We determine the pressure for which the lattice parameter c of CoNiRuSi6 (P3m1) equals 9.35 Å within 0.01 Å, and we do so by running PBE calculations in VASP. We can only run the calculations at 0, 5, 10, 15 and 20 GPa.

The search starts at 15 GPa, where the result is 9.39 Å. So far the result is too high. We know that pressure usually shortens the lattice parameters. This points to 20 GPa, which yields 9.35 Å. The search stops here, with two runs in total, because this value matches 9.35 Å closely enough.